For 12 crystals that contain titanium, the question is which one has a formation energy of -2.71 eV/atom within 0.10 eV/atom. Runs use PBE with VASP, one crystal at a time.

For each candidate, the volume per atom is known from earlier calculations:

```
candidate,structure,volume per atom (Å³)
TiMnCuAs,I4_1/amd,14.3
BaCaTi2O6,Amm2,12.7
TiO,P-62m,10.5
Ba2SrTi3O9,P4mm,13.1
Ba2TiRuO6,P4/mmm,13.1
Ti2NbRu4W,Pmmm,15.0
TiGe3O8,Pmmm,10.0
ZrTiO4,I4_1md,11.9
TiGe2SnO6,R3m,13.4
TiZnCu2S4,I-4,19.3
MgTiB2O6,R-3,9.4
Ti2NbNiSi8,Pmm2,14.2
```

The candidates are crystals that contain titanium. Earlier results for crystals that contain titanium indicate that a larger volume per atom mostly comes with a higher formation energy, and this guides which candidate is tried.

A first calculation for TiMnCuAs yields -0.38 eV/atom. Too high: the search moves to a smaller volume per atom, choosing MgTiB2O6 (9.4 Å³). The result is -2.69 eV/atom. This matches the target of -2.71 eV/atom within the tolerance, so the crystal is the one looked for.